The aim is to set the strain along [110] under uniaxial stress so that Li3In (Fm-3m) reaches a volume per atom of 18.172 Å³, to within 0.020 Å³. Calculations with PBE in VASP 6.6.1 are used for this. We can only run the calculations at -3, -1.5, 0, +1.5 and +3 %.

At 0 %, the starting point, the value is 18.344 Å³. The current value is too high. It is known that stretching a crystal usually gives it more volume. This points towards −1.5 %, which gives 18.241 Å³.

A straight line through the last two runs reaches the target at about −2.5 %. The nearest setting available is −3 %. It gives 18.178 Å³. The result falls within the tolerance. No further runs are needed.